A wanted formation energy within a set of crystals of space group R3m

Using Quantum ESPRESSO with PBEsol, we calculate the formation energy of one candidate at a time until one of the 11 crystals of space group R3m comes within 0.10 eV/atom of -0.48 eV/atom.

Earlier calculations provide the volume per atom for all candidates, listed here.

```
candidate	volume per atom (Å³)
InBAs2	20.410
MgPbTeSe	26.863
GaIn4As3P2	25.978
Li4Au2SnPb	17.299
HfSnO3	14.200
In2B2AsP3	17.931
LiCd5O3F5	14.895
Ba3TaNbO8	17.140
TiNbN2	12.438
BaTi2PbO6	12.490
Y2ScGaN4	12.256
```

Earlier results for crystals of space group R3m suggest a trend: a larger volume per atom usually comes with a higher formation energy. The choice of candidates follows this trend.

Our first calculation is for LiCd5O3F5, with a result of -1.71 eV/atom. The result is below the target, so the next candidate should have a larger volume per atom. We take InBAs2, whose volume per atom is 20.410 Å³, and get 0.26 eV/atom. A linear estimate from the last two results points to a volume per atom near 18.338 Å³. The closest remaining candidate is In2B2AsP3 (17.931 Å³), which gives 0.17 eV/atom. To bring the result down, we pick a crystal with a smaller volume per atom, namely Ba3TaNbO8 at 17.140 Å³. The calculation gives -2.99 eV/atom. That is too low, so we turn to a crystal with a larger volume per atom: Li4Au2SnPb, with 17.299 Å³. It gives -0.49 eV/atom. So this crystal fits the target within the tolerance, and we stop here.